Calculations with PBEsol in Quantum ESPRESSO 7.5 were used to establish the biaxial strain in the (0001) plane at which Li2TaNbO6 (R-3) attained a minimum direct gap of 3.06 eV, with a tolerance of 0.01 eV. The grid of settings comprised -1, 0, +1 and +2 % only.

The first run, at 0 %, gave 3.02 eV. A second run was needed to determine the direction, because the value was too low. At -1 % it gave 3.06 eV. With this result inside the tolerance, the search ended.